Search over strain along [11-20] under uniaxial stress for ZrHfN2 (P-3m1). Goal: uniaxial stress = −2.9 GPa within 0.6 GPa. Runs: MACE-MPA-0, MACE. Runs are available only at -1.5, -0.75, +0.75 and +1.5 %.

Initial setting −1.5 %, result −6.2 GPa.

The result is too low, and more stretching needs more tensile stress. That points to +0.75 %, which was run next and gives 2.9 GPa.

From a linear fit to the last two runs, target near −0.68 %. Closest setting −0.75 % gives −3.0 GPa.

The result is close enough to −2.9 GPa. Search ends.